At which biaxial strain in its plane does the mean nearest-neighbour distance of CrPSe4 (single layer) hit 2.2708 Å, within 0.0009 Å? We find out by running PBEsol calculations in Quantum ESPRESSO. The settings available for runs are -2.4, -1.2, 0, +1.2 and +2.4 %, and only those.

Starting point: -2.4 %, which gives 2.2571 Å. So far the result is too low. We know that stretching a crystal usually moves its atoms apart, so that points to -1.2 % as the next setting. It gives 2.2615 Å.

A straight line through the last two runs reaches the target at about +1.3 %. The nearest available setting is +1.2 %, which gives 2.2707 Å. That result is within the tolerance, which wraps up the search after three runs.

The table below lists every run from this memo in the order it was carried out.

| strain (%) | mean nearest-neighbour distance (Å) |
|---|---|
| -2.4 | 2.2571 |
| -1.2 | 2.2615 |
| 1.2 | 2.2707 |